Picking a crystal from crystals with the cubic Laves structure by its bulk modulus

The task is to find, among 14 crystals with the cubic Laves structure, one whose bulk modulus is 129.6 GPa, within 8.0 GPa. Candidates are calculated one after another with r2SCAN in the unnamed code. The candidates and their mean nearest-neighbour distance, as found in earlier calculations, are these:

| candidate | mean nearest-neighbour distance (Å) |
|---|---|
| KBi2 | 3.5673 |
| LaAl2 | 3.0407 |
| YAl2 | 2.9364 |
| ErAl2 | 2.9102 |
| CsBi2 | 3.6588 |
| LaMg2 | 3.2880 |
| ScIr2 | 2.7514 |
| ThPt2 | 2.9165 |
| V2Mo | 2.6088 |
| V2W | 2.6030 |
| RbBi2 | 3.6053 |
| ZrCo2 | 2.5575 |
| LuAu2 | 2.9375 |
| ThRu2 | 2.8544 |

Earlier results for crystals with the cubic Laves structure show that those with a larger mean nearest-neighbour distance mostly have a lower bulk modulus. We use this to guide the choice.

The first candidate is V2Mo, with a bulk modulus of 225.6 GPa.

The value is above the target. A larger mean nearest-neighbour distance is therefore sought, and LaAl2 (3.0407 Å) is calculated next, giving 70.5 GPa.

The linear estimate from the last two results points to a mean nearest-neighbour distance near 2.8761 Å. The nearest remaining crystal is ThRu2 (2.8544 Å), which gives 182.6 GPa.

A straight line through the last two results puts the target at a mean nearest-neighbour distance of about 2.9425 Å. Of the remaining candidates, LuAu2 comes closest, with 2.9375 Å, and gives 125.4 GPa.

The value is within the tolerance, so the search ends with this crystal after four runs.